### Searching crystals that contain tungsten for a wanted formation energy

The aim is to find, among 14 crystals that contain tungsten, one with a formation energy of −0.36 eV/atom, within 0.03 eV/atom. We calculate the formation energy for one candidate at a time with PBE in GPAW 26.7.0. From earlier calculations, the candidates have the following values of volume per atom:

| candidate | volume per atom (Å³) |
|---|---|
| TaNbWC3 (P3m1) | 11.0 |
| TiTaW2Si4 (Pmm2) | 15.3 |
| Zn12WMo (R-3m) | 16.3 |
| TiWC (Pna2_1) | 12.6 |
| TaAgW2 (Cmm2) | 16.9 |
| TiWMo2Si8 (I-4m2) | 13.8 |
| TiNiWMo (F-43m) | 14.7 |
| TaWN2 (P-6m2) | 10.6 |
| W4BS (I-4m2) | 14.3 |
| NbWC2 (Imm2) | 11.0 |
| W2Si3Ge (Amm2) | 14.1 |
| VW (Cmmm) | 14.8 |
| TaCoW (P3m1) | 15.3 |
| W3Mo2 (C2/m) | 16.0 |

Among crystals that contain tungsten, a larger volume per atom has mostly gone with a higher formation energy in earlier results, and the search uses that as a guide. The search begins with TaCoW, at 0.28 eV/atom. The result is above the target, so the next candidate should have a smaller volume per atom. TaNbWC3, with 11.0 Å³, comes out at −0.37 eV/atom. That matches the target of −0.36 eV/atom, so the search ends here.